For SiGe (zinc blende), the share of Ge replaced by C that brings the Debye temperature to 441.4 K within 6.0 K was sought through calculations with PET-OMat-S in UPET. Runs are restricted to the settings 0, 25, 50, 75 and 100 %.

The search was begun at 100 %, where 1142.9 K was obtained. Since the first run, at the outermost setting, gave too high a value, only one direction was left open. Accordingly, 75 % was examined next, and 792.1 K was obtained. By a linear estimate, the target is reached at about 50 %. The run at the nearest setting, 50 %, yielded 494.3 K.

The change was in the correct direction but insufficient. A run at 25 %, further along, gave 454.3 K. The last step went in the right direction but not far enough, so the next run was made further on, at 0 %. It gave 438.9 K. The value agrees with the target of 441.4 K within the tolerance, and the search was therefore stopped after five runs.